**Value of the biaxial strain in the (110) plane for a chosen mean nearest-neighbour distance in InAgS2 (I-42d)**

Calculations with PBEsol in GPAW 26.7.0 are used to find the biaxial strain in the (110) plane that brings the mean nearest-neighbour distance of InAgS2 (I-42d) to 2.492 Å, within 0.001 Å. Calculations are available only at the following settings: 0, +1, +2 and +3 %.

A first run is made at +1 %. It gives 2.490 Å. Because stretching a crystal usually moves its atoms apart and the value so far is too low, +2 % is the setting to try next. It gives 2.496 Å. No available setting meets the target of 2.492 Å. The results for the neighbouring settings +1 % and +2 % bracket it, but neither lies within the tolerance. The closest is +1 %, with 2.490 Å. A straight line between the two results reaches the target at about +1.3 %.